The aim is to find the pressure for which ZrTe (Pnma) has a lattice parameter b of 3.719 Å, to within 0.003 Å. Calculations with MS-PBEl, carried out in VASP 6.6.1, serve this purpose. Calculations can be performed only at the following settings: 0, 1, 2 and 3 GPa.

The first run, at 1 GPa, gives 3.754 Å. The result so far is too high. The relation that pressure usually shortens the lattice parameters determines the side on which the search continues, and the calculation at 2 GPa yields 3.737 Å. The last two runs, joined by a straight line, indicate the target at roughly 3.1 GPa. The closest setting that can be used is 3 GPa, where the result is 3.721 Å. The target is thereby reached within the tolerance, and the search closes after three runs.